The volume per atom of Zr2SiGeO8 (I-4m2) should come to 11.496 Å³, within 0.010 Å³. The biaxial strain in the (110) plane that achieves this is sought with PBEsol in the unnamed plane-wave code. Runs are possible only at -1, 0, +1 and +2 %.

Starting at 0 % yields 11.326 Å³. The value so far is too low. Since stretching a crystal usually gives it more volume, the next setting is +1 %. It gives 11.413 Å³.

From the last two runs, a linear estimate gives roughly +2.0 %. +2 % is the nearest setting on offer, and it yields 11.497 Å³. That is within the tolerance of the target, so the search ends.

All runs described above are listed below in the order they were made.

```
strain (%)  volume per atom (Å³)
0                         11.326
1                         11.413
2                         11.497
```